The question is at which biaxial strain in the (110) plane the mean nearest-neighbour distance of KNaNiF4 (I4mm) reaches 2.0915 Å, within 0.0030 Å. This is answered by calculations with PET-OMat-S+D3(BJ) in UPET. Runs can only be performed at the following settings: -2, -1, 0, +1 and +2 %.

A first calculation was made at 0 %, giving 2.1163 Å. The value so far is too high. Since stretching a crystal usually moves its atoms apart, the next run uses -2 %, which gives 2.0909 Å. The result is close enough to the target of 2.0915 Å, and two runs were needed in total. If the runs are interpolated, exactly 2.0915 Å corresponds to about -1.95 %.